We seek the pressure at which LiH (rock salt) attains a Poisson's ratio of 0.18 to within 0.01, determining it through PBEsol calculations in Quantum ESPRESSO. Because runs can be performed only at 0, 5, 10 and 20 GPa, the discussion that follows is confined to these settings.

The first run, at 0 GPa, gives 0.07. A value that is too low at the very end of the range leaves only the settings on one side to be tried, and the search accordingly moved to 5 GPa, where the result was 0.11. A straight line through the last two runs reaches the target at about 13.8 GPa, and the nearest available setting, 10 GPa, gives 0.14. Linear estimation from the two most recent results places the target near 16.7 GPa. The closest setting on offer is 20 GPa, where the result is 0.18. As this result falls within the tolerance around the target of 0.18, the search stopped at this point.